## The formation energy of crystals that contain scandium and the search for a target value

This search looked for a crystal among 13 crystals that contain scandium with a formation energy of −2.988 eV/atom, within 0.100 eV/atom. The formation energy was computed one candidate at a time, with r2SCAN in the unnamed code. The table below lists the volume per atom of each candidate, taken from earlier calculations.

```
candidate,structure,volume per atom (Å³)
ScAlIn2N4,Cm,13.868
Sc3CuO,Pm-3m,16.144
Sc3Al3Ga2In3BN12,P3,12.269
LaScAl2O6,R32,10.268
ScGaO3,R-3,10.635
Sc4InBP6,P3m1,22.516
ScAl2InO6,Cm,10.629
ScAlO3,R-3c,9.416
La2ScAlO6,R3,13.358
YSc4N5,I4/m,12.069
YScCO,P6_3mc,15.398
KScHf2O6,P4/mmm,13.240
LaScSi2O7,C2,12.755
```

Earlier results showed a trend for crystals that contain scandium: those with a larger volume per atom mostly had a higher formation energy. This guided which candidate was tried.

The search began with Sc3CuO. Its formation energy came out as −1.395 eV/atom. This was too high, so a crystal with a smaller volume per atom was chosen next: ScGaO3, whose volume per atom was 10.635 Å³. It gave −2.925 eV/atom. The result was within the tolerance, so this crystal was the one looked for.